This search looks for the biaxial strain in the (001) plane at which the volume per atom of Pd8Mo (I4/mmm) hits 14.85 Å³ to within 0.01 Å³, using MEAM as implemented in LAMMPS. Calculations can be done at -1.5, -0.75, 0, +0.75 and +1.5 %, and at no other setting.

We start at 0 % and get 14.75 Å³. The current result is too low. It helps to recall that stretching a crystal usually gives it more volume. Following that, we moved to +0.75 %, with a result of 14.80 Å³. Drawing a straight line through the last two points puts the target near +1.50 %. So we go to +1.5 %, which gives 14.85 Å³. This is within the tolerance, and the search is complete after three runs.